## Screening crystals of space group R3m for a target maximum atomic spin moment

Search among 15 crystals of space group R3m for a maximum atomic spin moment of 2.796 μB, within 0.100 μB. Method: PBE in the unnamed code, one candidate per run. Volume per atom from earlier calculations, by candidate:

| candidate | volume per atom (Å³) |
|---|---|
| Ni2Pd2Rh3 | 13.7 |
| CrAgSe2 | 21.4 |
| CrAgTe2 | 26.5 |
| Co2Ni3Cu2 | 11.2 |
| AlInCuO4 | 11.5 |
| CrAgS2 | 18.5 |
| Ta3AlCo8 | 12.5 |
| NaLiMgMn3O8 | 10.8 |
| MnZnSe2 | 24.7 |
| Mg2CoGeO4 | 10.5 |
| CrCd2FePt2 | 20.0 |
| MnCrCd2Pt2 | 20.6 |
| LaErAsP | 26.1 |
| GaFeAs2O6 | 13.4 |
| Ti4CrFe2Ir | 13.7 |

The choice relies on earlier results for crystals of space group R3m: where the volume per atom is larger, the maximum atomic spin moment is mostly larger. The first candidate is NaLiMgMn3O8, with a maximum atomic spin moment of 2.468 μB. The value is too low. Ta3AlCo8, with a larger volume per atom of 12.5 Å³, comes next and gives 0.493 μB. Against the rule of thumb, Ta3AlCo8 lies further from the target. So volume per atom does not decide alone. The search goes on. Being too low, this led us to a candidate with a larger volume per atom, namely CrAgSe2 (21.4 Å³), for which the calculation gives 2.834 μB. This crystal satisfies the search for 2.796 μB. Total: three runs.